At which biaxial strain in the (001) plane does the band gap of SnSiO4 (Cmmm) come to 1.93 eV, within 0.03 eV? We find out with PBEsol in FLEUR. The runs exist for -2, -1, 0, +1 and +2 %, and for no other settings.

Run one uses 0 % and yields 2.07 eV. This is above the target. We do not yet know the direction, so a second run at +1 % follows. It yields 1.92 eV. This lies within the tolerance of the target, so the search ends. To hit 1.93 eV exactly, the setting would be about +0.93 %, by interpolation between the runs.